At which pressure does the minimum direct gap of Mg2TiSiO6 (R3) come to 3.50 eV, within 0.01 eV? Calculations with LDA in FLEUR answer this. Before these calculations, a relaxation with PBE fixed the crystal structures. Only the settings 0, 3, 6 and 9 GPa are available for this search.

The first run, at 0 GPa, gives 3.36 eV. The first result, from a setting at the end of the range, lies below the target. The remaining settings all lie on one side, and the search picks 3 GPa from them. This run returns 3.41 eV. A straight line through the two latest results meets the target near 8.4 GPa. The closest available setting is 9 GPa, which gives 3.50 eV. The value falls within the tolerance of the target, which ends the search.